At what biaxial strain in the (0001) plane does Si3Ge (R3m) reach a minimum direct gap of 1.233 eV, to within 0.030 eV? Calculations with LDA in CP2K 2026.2 can settle this. Only the following settings are available for the runs: -1.5, -0.75, 0, +0.75 and +1.5 %.

At -0.75 % the result is 1.354 eV. Too high, but a single run doesn't show the trend. A second run at -1.5 % gives 1.456 eV. A straight line through the last two runs reaches the target at about +0.14 %. The nearest available setting is 0 %, which gives 1.243 eV. That meets the target within the tolerance, and the search ends here.